**Biaxial strain in the (001) plane as a control on the minimum direct gap of Zr2BrN2Cl (Pmm2)**

This search targets a minimum direct gap of 1.83 eV, within 0.01 eV, for Zr2BrN2Cl (Pmm2). The variable is the biaxial strain in the (001) plane, and LDA calculations in GPAW supply each value. The crystal structures rest on a relaxation with PBE+D3(BJ), carried out before the present calculations. Only the settings -0.8, 0, +0.8 and +1.6 % enter the calculations, so the answer must come from among them.

The first run, at 0 %, gives 1.75 eV. We need a second point to find the direction, as the result is too low. At +0.8 %, the calculation yields 1.68 eV. Drawing a straight line through the two latest results puts the target near −0.91 %. At −0.8 %, the closest setting on offer, the result is 1.83 eV. With this result inside the tolerance, the search concludes.

All of these runs appear in the following table, in the order in which they were carried out.

| strain (%) | minimum direct gap (eV) |
|---|---|
| 0 | 1.75 |
| 0.8 | 1.68 |
| −0.8 | 1.83 |